**Minimum direct gap of SiGe3O8 (Cmmm) as a function of biaxial strain in the (001) plane**

The biaxial strain in the (001) plane required for SiGe3O8 (Cmmm) to have a minimum direct gap of 3.00 eV, within a tolerance of 0.01 eV, is found through a series of r2SCAN calculations in GPAW. Runs can be carried out at 0, +0.5, +1 and +1.5 %, and at no other setting.

A first calculation at 0 % yields 3.06 eV. The value from the first run, made at the end of the available range, is too high. The search accordingly moves to the settings that remain on one side, beginning with +0.5 %, which gives 3.00 eV. The target of 3.00 eV is thereby met within the tolerance, and the search ends after two runs.